The aim is to find, among 14 crystals that contain magnesium, a crystal whose band gap is 1.40 eV to within 0.10 eV. Candidates are calculated one after another using PBE in VASP 6.6.1. The geometries were not optimised in these runs but taken from relaxations performed with r2SCAN.

For all candidates, the mean atomic mass is available in advance, as follows.

| candidate | structure | mean atomic mass (u) |
|---|---|---|
| Mg2SnPbS4 | Cmmm | 62.8 |
| MgTi2O5 | Cmcm | 25.0 |
| Ca3MgTe8 | R-3 | 97.1 |
| Mg2ZnCdSe4 | P4/mmm | 67.8 |
| CaMgTe4 | P2_1/c | 95.8 |
| MgCd2Se3 | Cmc2_1 | 81.0 |
| SrMgZrSnO6 | I-4 | 41.8 |
| MgCdSnO3 | Pmm2 | 50.6 |
| NaMgAlO3 | C2/c | 20.4 |
| NaMgAlS3 | C2/c | 28.4 |
| MgSb2O6 | P4_2/mnm | 40.4 |
| Mg2ZrSnO6 | I4/m | 35.5 |
| MgCdSeS | P3m1 | 61.9 |
| MgZn2O3 | I4/mmm | 33.8 |

In earlier results for crystals that contain magnesium, the mean atomic mass and the band gap mostly move in opposite directions, so that a higher mean atomic mass tends to accompany a smaller band gap. This informs the choice of candidate.

The first result, for Mg2SnPbS4, is 0.00 eV.

Being too low, the last result points to a lower mean atomic mass. NaMgAlS3, with 28.4 u, is calculated next and gives 2.20 eV.

From the last two results, a straight line indicates a mean atomic mass of roughly 40.9 u. MgSb2O6, whose mean atomic mass of 40.4 u is nearest among those left, gives 1.43 eV.

This candidate satisfies the target within the tolerance, which completes the search after three runs.